The band gap of crystals that contain scandium: selection of a crystal with the wanted value

Which of 12 crystals that contain scandium has a band gap of 2.684 eV, within 0.200 eV? Candidates are calculated one after another with PBE in SIESTA.

For each candidate, the mean nearest-neighbour distance from previous calculations is shown in the table below.

```
candidate   structure  mean nearest-neighbour distance (Å)
Y2Sc3Al2N7       Imm2                                 2.19
ScAl2GaS6          R3                                 2.42
ScTaO4           P2/c                                 1.97
Sc3GaN4          R-3m                                 2.23
YScP2O8         I-4m2                                 1.68
ScAuF4           R-3m                                 2.18
ScTe        NiAs type                                 2.96
YSc5N6           C2/m                                 2.26
ScInN2           Pmmn                                 2.26
YScAlN3          Imm2                                 2.18
La2ScInO6       Fm-3m                                 2.21
KScTi2O6       P4/mmm                                 2.08
```

Earlier results for crystals that contain scandium show that those with a larger mean nearest-neighbour distance mostly have a smaller band gap. This is used to guide the choice of candidates. A band gap of 1.658 eV is obtained for ScAl2GaS6, the first candidate. Since the value is too low, La2ScInO6 is calculated next for its smaller mean nearest-neighbour distance of 2.21 Å. The result is 2.654 eV. This matches 2.684 eV within the tolerance, so the search is concluded with this crystal.